At which share of Ta replaced by Hf does the density of states near the Fermi level of TaC (rock salt) reach 0.26 states/eV per atom, within 0.01 states/eV per atom? Calculations with r2SCAN in VASP 6.6.1 answer this question. Structural relaxation preceded the calculations and was done with PBE. For this search, the permitted settings are 0, 33.3, 66.7 and 100 % and no others.

The search begins at 66.7 %, which gives 0.20 states/eV per atom. Too low so far. A single run cannot show the direction, so the next run is at 0 %, which gives 0.31 states/eV per atom. The last two runs, joined by a straight line, point to about 30 %. Taking the nearest setting, 33.3 %, gives 0.26 states/eV per atom. That is close enough to 0.26 states/eV per atom, so the search stops after three runs.

For reference, the complete set of runs is tabulated here in chronological order.

| share replaced (%) | DOS within 0.4 eV of the Fermi level (states/eV per atom) |
|---|---|
| 66.7 | 0.20 |
| 0 | 0.31 |
| 33.3 | 0.26 |